To find which of 11 crystals that contain carbon has a mean nearest-neighbour distance of 2.23 Å within 0.04 Å, calculations with r2SCAN+D3(BJ)-ATM in the unnamed plane-wave code were carried out candidate by candidate.

Each candidate's mean atomic mass, known beforehand, is shown below.

| candidate | mean atomic mass (u) |
|---|---|
| TiSiC2 (R3m) | 24.99 |
| ZnH10C10N2Cl4 (P2_1/c) | 13.53 |
| TeH5C9ClO (P-1) | 17.19 |
| H4SeC9N2 (C2/m) | 13.69 |
| H16C11S2 (P-1) | 7.32 |
| CO2 (P3_121) | 14.67 |
| H2C3S2 (P2_1/c) | 14.60 |
| SiH9C3Cl (P2_1/m) | 7.76 |
| Cd2AgCCl (P4mm) | 76.03 |
| ZnCdC2O6 (R-3) | 29.78 |
| Ti8C5 (R-3m) | 34.08 |

For crystals that contain carbon, earlier results indicate that the mean nearest-neighbour distance is mostly larger where the mean atomic mass is higher. This was taken into account when the candidates were chosen. First, H4SeC9N2 was calculated, yielding a mean nearest-neighbour distance of 1.26 Å. As the value fell short of the target, Cd2AgCCl, whose mean atomic mass is higher at 76.03 u, was calculated next and gave 2.39 Å. This result is too high, so a candidate with a lower mean atomic mass was taken next: Ti8C5, with a mean atomic mass of 34.08 u. It gave 2.11 Å. The search for a crystal with a target of 2.23 Å ended without success. It was inferred from the results and from the guiding rule that the mean atomic mass of such a crystal should lie between 34.08 u and 76.03 u. No untried candidate was available in this range, and the closest result recorded was Ti8C5's, at 2.11 Å.